# Setting the density of BiSb3Te2Se4 (Pm) by adjustment of biaxial strain in the (001) plane

For BiSb3Te2Se4 (Pm), the biaxial strain in the (001) plane is varied until the calculated density equals 6.677 g/cm³ within 0.007 g/cm³. All runs use PBE+D3(BJ) in VASP. Only the following settings can be evaluated: 0, +0.8, +1.6 and +2.4 %.

At +1.6 %, the initial run gives 6.585 g/cm³. The value so far is too low. Since stretching a crystal usually lowers its density, the next run uses +0.8 %, which gives 6.630 g/cm³.

Using a linear estimate from the last two runs, the target lies at about -0.04 %. The nearest available setting, 0 %, gives 6.677 g/cm³. This satisfies the tolerance, and the search is concluded.